The question was at which share of Ca replaced by Sn the lattice parameter a of Ca2Ta2O7 (Fd-3m) comes to 10.51 Å, within 0.01 Å. We answered it with PBEsol calculations in GPAW 26.7.0. No setting other than 0, 25, 50, 75 and 100 % is accessible to the calculations.

At 0 %, the first calculation gave 10.43 Å.
At the end of the range, the first run fell short of the target. This leaves only settings on one side as candidates. We therefore turn to 50 %. It gives 10.51 Å.
This meets the tolerance. In total, the search required two runs.